# Screening vanadium vacancies for a wanted defect formation energy

Which of 9 vanadium vacancies has a defect formation energy of 4.1 eV, within 0.3 eV? The defect formation energy is calculated with PBEsol in VASP 6.6.1, one candidate at a time. From earlier calculations, the candidates have the following maximum shifts of a host atom.

```
candidate  crystal structure                                                              defect  max. shift of a host atom (Å)
VAlC2                    R3m                                         V vacancy, cell of 27 atoms                            0.7
TiVO4                   Cmmm                                         V vacancy, cell of 23 atoms                            0.2
HfTiV2O8                Cmm2                           V vacancy (site 2 of 2), cell of 23 atoms                            0.8
Li3VO4                Pmn2_1                                         V vacancy, cell of 31 atoms                            1.6
VMnC2                  P-6m2                                         V vacancy, cell of 35 atoms                            0.1
V2AlC               P6_3/mmc                                         V vacancy, cell of 31 atoms                            0.0
VC                 rock salt                                         V vacancy, cell of 31 atoms                            0.0
VCoSi                  I-4m2  V vacancy, −1% biaxial strain in the (001) plane, cell of 23 atoms                            0.1
YV2InO8                  I-4                           V vacancy (site 1 of 2), cell of 23 atoms                            0.5
```

Guide: for vanadium vacancies, earlier results show a higher defect formation energy mostly where the maximum shift of a host atom is larger.

Start with the V vacancy in VAlC2: 8.2 eV. The result is too high. The V vacancy in TiVO4, with the smaller maximum shift of a host atom of 0.2 Å, follows and gives 6.7 eV. Too high. Next is the V vacancy in V2AlC, whose maximum shift of a host atom is smaller (0.0 Å). Result: 4.0 eV. This crystal is therefore the answer, found after three runs.